The candidates are 14 crystals that contain niobium, and the target is a density of 6.9 g/cm³, within 0.2 g/cm³. Calculations with CHGNet 0.3.0 in the chgnet package treat them one at a time. Each candidate comes with a known mean atomic mass, listed here.

| candidate | structure | mean atomic mass (u) |
|---|---|---|
| Nb3MoN4 | P-6m2 | 54 |
| LiScNbBiO6 | Pm | 45 |
| NbReSi | P-62m | 102 |
| NbInO3 | R32 | 51 |
| NaNbS2 | P6_3/mmc | 45 |
| Ta2NbVO10 | Pm | 48 |
| NbMoO5 | I4mm | 38 |
| ScNbO4 | P2/c | 34 |
| Hf2TiNbO8 | Cm | 52 |
| NbAl4Ru5 | P4/m | 71 |
| NbAs | NiAs type | 84 |
| NbWO5 | Amm2 | 51 |
| TiNb3O8 | Immm | 38 |
| TaNbIn2O8 | P2 | 53 |

For crystals that contain niobium, earlier results link a higher mean atomic mass with a higher density in most cases, which indicates where to look next. Calculation starts with NbAl4Ru5, whose density comes out at 8.3 g/cm³. With the result above the target, the search moves to a lower mean atomic mass and takes Nb3MoN4 (54 u), which gives 8.4 g/cm³. With Nb3MoN4, the result moved the wrong way, a sign that the mean atomic mass does not determine everything. The search proceeds nonetheless. Since the result exceeds the target, the next choice is NbMoO5, whose mean atomic mass of 38 u is lower. It yields 3.3 g/cm³. Joining the last two points by a straight line gives about 49 u as the mean atomic mass for the target. Among those left, Ta2NbVO10 at 48 u is nearest, with a result of 5.7 g/cm³. Following a straight line through the two latest results, the target lies at a mean atomic mass near 53 u, so TaNbIn2O8 (53 u), the nearest remaining candidate, is tried and gives 6.9 g/cm³. The search therefore ends here, with this crystal as the one sought.